The goal is a maximum zone-centre phonon frequency without LO shift of 386.8 cm⁻¹ for GeSnS4 (I-4), within 0.6 cm⁻¹. We change the biaxial strain in the (100) plane and calculate the maximum zone-centre phonon frequency without LO shift with r2SCAN, using the unnamed code. Only the settings 0, +1.5, +3 and +4.5 % can be used for the runs.

Run 1 is at 0 %. We get 391.6 cm⁻¹. The first run used the setting at one end of the range, and its value is too high. Only settings on one side are left. The next run uses +3 %. It gives 385.7 cm⁻¹.

The target lies between the results at 0 % and +3 %. So we try +1.5 %, which lies between them. The result is 388.7 cm⁻¹. The target 386.8 cm⁻¹ lies between the results for +1.5 % and +3 %. These two settings are neighbours. Neither result is within the tolerance. The closest is +3 %, with 385.7 cm⁻¹. A straight line between the two results reaches the target at about +2.4 %.